We seek a crystal with a minimum direct gap of 2.865 eV, within 0.100 eV, among 13 crystals of three elements. Each candidate is calculated in turn with rev-vdW-DF2, using Quantum ESPRESSO. The starting point is the formation energy of each candidate, taken from earlier calculations. The table lists them.

```
candidate         formation energy (eV/atom)
Ge3SnCl8 (P-6m2)                     -0.8229
Ca3SnI8 (P3m1)                       -1.6951
Ga2TeSe (P3m1)                       -0.4155
BaSnCl4 (R-3m)                       -1.9565
Sn8Se7S (Cm)                         -0.4800
ZnGeCl6 (C2)                         -1.0170
Pb4Se3S (P4/mmm)                     -0.5891
AlB5N6 (Cm)                          -1.1599
CdSnF4 (R-3m)                        -2.2940
ZnIn2S4 (P6_3mc)                     -0.6720
Ge4Se3S (Pmm2)                       -0.2552
SrPbF4 (P4/nmm)                      -3.1353
ZrHfSe4 (P2/m)                       -1.3609
```

For crystals of three elements, the minimum direct gap has mostly decreased as the formation energy increased in earlier results. The choice of the next candidate follows this pattern. The first candidate is Ge3SnCl8. Its minimum direct gap comes out as 2.243 eV. This result is too low. A crystal with a lower formation energy is taken next. This is AlB5N6, with a formation energy of -1.1599 eV/atom, and it gives 2.871 eV. This crystal meets the target of 2.865 eV within the tolerance. Two runs were needed in total.